**Ni20Sn3B6 (Fm-3m): finding the strain along [111] under uniaxial stress that gives the wanted transverse strain**

At which strain along [111] under uniaxial stress does the transverse strain of Ni20Sn3B6 (Fm-3m) reach 1.005 %, within 0.100 %? I answered this with r2SCAN calculations in VASP 6.6.1. Runs are possible at -3, -1.5, +1.5 and +3 % and at no other settings.

I started at +1.5 %, which gives -0.469 %. The result so far is too low. Since a crystal that is stretched in one direction usually shrinks across it, I moved to -1.5 %, which gives 0.496 %. The linear estimate from the last two points is about -3.1 %. I ran the closest available setting, -3 %, and got 1.020 %. This meets the target of 1.005 % within the tolerance, and I stopped after three runs.